The task is to find a crystal with a surface energy of 1.264 J/m² among 12 films with (11-20) faces. A result within 0.040 J/m² counts. We run PET-OMAD-S in UPET 0.3.1, one candidate at a time.

The table below lists the mean nearest-neighbour distance for each candidate. These values come from earlier calculations.

\begin{tabular}{lrrr}
\hline
candidate & crystal structure & film & mean nearest-neighbour distance (Å) \\
\hline
SiGe2C(11-20) & P3m1 & 7.2 Å & 2.05 \\
MgZnO2(11-20) & R3m & 8.2 Å & 1.92 \\
PdTeSe(11-20) & P3m1 & 9.8 Å & 2.51 \\
MgO(11-20) & P6\_3/mmc & 8.8 Å & 2.00 \\
GaSbP6(11-20) & R3m & 10.9 Å & 2.29 \\
LiSbTe2(11-20) & R-3m & 6.4 Å & 2.95 \\
Ga2In3AsP4(11-20) & R3m & 8.2 Å & 2.43 \\
Ga3In2As4P(11-20) & R3m & 6.1 Å & 2.45 \\
Sn2TeS(11-20) & R-3m & 6.4 Å & 2.79 \\
Pb5Se2S3(11-20) & R-3m & 8.5 Å & 2.77 \\
YInN2(11-20) & R-3m & 6.9 Å & 2.21 \\
LiHfGa(11-20) & P-6m2 & 6.6 Å & 2.57 \\
\hline
\end{tabular}

We can use a trend seen in films with (11-20) faces. Those with a larger mean nearest-neighbour distance mostly have a lower surface energy.

First up: Ga2In3AsP4(11-20). We get a surface energy of 0.635 J/m². Since the value is too low, a crystal with a smaller mean nearest-neighbour distance is chosen next. This is MgO(11-20), with 2.00 Å, and it gives 1.271 J/m². This crystal meets the target, 1.264 J/m², and we stop after two runs.